**Screening films with (0001) faces for a target surface energy**

We are given 13 films with (0001) faces and need one with a surface energy of 0.314 J/m², to within 0.070 J/m². Candidates are calculated one by one using PET-OMAD-S in UPET 0.3.1.

The mean nearest-neighbour distance of each candidate is known from earlier calculations and is listed in the table below.

| candidate | crystal structure | film | mean nearest-neighbour distance (Å) |
|---|---|---|---|
| NaMo3Se3(0001) | P6_3/m | 9.0 Å | 2.63 |
| BaPb3(0001) | R-3m | 14.3 Å | 3.34 |
| SrIn3(0001) | P6_3/mmc | 7.5 Å | 3.20 |
| TlMo3Te3(0001) | P6_3/m | 9.1 Å | 2.78 |
| Al2O3(0001) | R-3c | 8.7 Å | 1.80 |
| Rh3W(0001) | P6_3/mmc | 4.4 Å | 2.50 |
| SnO2(0001) | P3_121 | 10.4 Å | 1.94 |
| In2Se3(0001) | R-3c | 12.6 Å | 2.70 |
| Ge3N4(0001) | P6_3/m | 6.1 Å | 1.78 |
| NbGe2(0001) | P6_222 | 11.4 Å | 2.63 |
| Cu(0001) | P6_3/mmc | 14.5 Å | 2.51 |
| Mg3P2(0001) | P-3m1 | 13.0 Å | 2.56 |
| RbMo3Te3(0001) | P6_3/m | 4.6 Å | 2.77 |

Here we rely on earlier results for films with (0001) faces, in which a larger mean nearest-neighbour distance mostly goes together with a lower surface energy.

Starting with SrIn3(0001), the calculation gives a surface energy of 0.545 J/m². Too high, then. Next is BaPb3(0001), whose mean nearest-neighbour distance of 3.34 Å is larger, and it yields 0.340 J/m². This is the crystal we were looking for, so the search ends.